Worked example: tuning the lattice parameter b of Ti4AlSiC2 (Pm) through the pressure

The task in this exercise is to find the pressure that brings the lattice parameter b of Ti4AlSiC2 (Pm) to 2.978 Å, to within 0.005 Å, using PBEsol as implemented in VASP 6.6.1. Calculations are available only at the following settings: 0, 5, 10, 15 and 20 GPa.

The first run, at 0 GPa, gives 3.005 Å. Physics tells us that pressure usually shortens the lattice parameters. With the current value too high, the search moves to 5 GPa, which gives 2.978 Å. We have reached the target of 2.978 Å within the tolerance, so we stop.